On the strain along [100] under uniaxial stress required for a given mean nearest-neighbour distance of In2TeSe (Cm)

The question is at which strain along [100] under uniaxial stress the mean nearest-neighbour distance of In2TeSe (Cm) reaches 2.733 Å, within 0.001 Å. I approached it with PBE+D4 calculations in CP2K 2026.2. The available settings are limited to -2.4, -1.6, -0.8 and 0 %, so the answer has to be taken from among these.

At -2.4 %, the calculation gives 2.726 Å. At this point the result is too low. It is known that stretching a crystal usually moves its atoms apart, so the search moves to -0.8 %. This gives 2.733 Å. With the result inside the tolerance, the search stops at this point.